The question was which of these 12 crystals with the half-Heusler structure that contain tin has a linear thermal expansion coefficient at 300 K of 10.8 ×10⁻⁶/K, give or take 0.4 ×10⁻⁶/K. I ran the candidates one by one with PBEsol in VASP 6.6.1.

Earlier calculations give the Debye temperature for each candidate:

| candidate | elastic Debye temperature (K) |
|---|---|
| MgCuSn | 316.87 |
| MgZnSn | 258.71 |
| ScCuSn | 367.96 |
| ScAuSn | 276.22 |
| LiInSn | 234.81 |
| HfNiSn | 351.08 |
| MgAuSn | 225.19 |
| ZrPdSn | 327.74 |
| HfPdSn | 294.83 |
| TiNiSn | 408.79 |
| MgAgSn | 235.39 |
| TiPtSn | 301.37 |

For crystals with the half-Heusler structure that contain tin, earlier results show a clear trend. A higher Debye temperature usually means a smaller linear thermal expansion coefficient at 300 K. So I picked candidates with that in mind.

First up was MgAuSn. The result was 14.0 ×10⁻⁶/K. That is too high, so I picked a crystal with a higher Debye temperature: MgZnSn, at 258.71 K. It gave 19.3 ×10⁻⁶/K. The result for MgZnSn moved away from the target, against the rule of thumb. So Debye temperature isn't all that counts. I carried on with the search. Because the result is too high, we choose ScCuSn, whose Debye temperature of 367.96 K is higher. Its result is 11.0 ×10⁻⁶/K. That matches 10.8 ×10⁻⁶/K within the tolerance. This is the one. It took three runs.